**Selection of a crystal by maximum atomic spin moment from films with (100) faces that contain nickel**

Among 10 films with (100) faces that contain nickel, we search for one with a maximum atomic spin moment of 4.1 μB, within 0.1 μB. Candidates are calculated one at a time with r2SCAN in VASP. Before the calculations, each structure was relaxed with PBE. The density of states near the Fermi level of each candidate is known from earlier calculations:

| candidate | crystal structure | film | DOS within 0.2 eV of the Fermi level (states/eV per atom) |
|---|---|---|---|
| Ni4Pt3(100) | C2/m | 5.3 Å | 1.009 |
| Ni3Pd2(100) | C2/m | 7.4 Å | 1.015 |
| MnFeNi2(100) | I-4m2 | 7.1 Å | 0.700 |
| FeNi2(100) | I4/mmm | 5.0 Å | 1.116 |
| Co3Ni2PtIr2(100) | – | 10 Å, Pt at the surface | 0.932 |
| AlCo3Ni2Ir2(100) | – | 10 Å, Al at the surface | 0.925 |
| Co2NiIr(100) | – | 10 Å, Co at the surface | 0.971 |
| Co3Ni2RhIr2(100) | – | 10 Å, Rh at the surface | 0.993 |
| Fe2Ni2Pt(100) | – | 7 Å, Pt at the surface | 0.823 |
| Fe2Ni3(100) | – | 7 Å, Ni at the surface | 0.950 |

In films with (100) faces that contain nickel, earlier results link a higher density of states near the Fermi level mostly to a smaller maximum atomic spin moment. This trend guides which candidate comes next. The maximum atomic spin moment of Ni4Pt3(100), the first candidate, comes out as 1.1 μB. Since the value falls short of the target, MnFeNi2(100) follows, with a lower density of states near the Fermi level (0.700 states/eV per atom) and a result of 4.1 μB. The result is within tolerance, and the search ends with this crystal after two runs.